For TaWN2 (Cm), the biaxial strain in the (001) plane is varied until the calculated volume per atom equals 11.823 Å³ within 0.020 Å³. All runs use MACE-MPA-0 in MACE 0.3.16. Calculations are available only at the settings -1.6, -0.8, 0, +0.8 and +1.6 %.

At 0 %, the first calculation yields 11.972 Å³. The value so far is too high. Since stretching a crystal usually gives it more volume, the next run used -0.8 %, which gave 11.891 Å³. A linear estimate from the last two results places the target near -1.47 %. The closest setting that can be used is -1.6 %, and it yields 11.811 Å³. This is close enough to the target of 11.823 Å³, and the search stops.